To find the biaxial strain in the (001) plane that brings the strain normal to the plane of Si3GeO8 (C2) to -0.074 % (tolerance 0.010 %), we ran a series of MACE-MPA-0 calculations in MACE. Only the settings -1.6, -0.8, +0.8 and +1.6 % are accessible in the present set of runs.

Our initial setting of +1.6 % gives 0.115 %.

-0.8 % was tried next, because the first run, made at the end of the range of settings, gave a value that was too high and left candidates on one side only. It gave -0.080 %.

No further settings were tried, as this value falls within the tolerance. The search thus required two runs.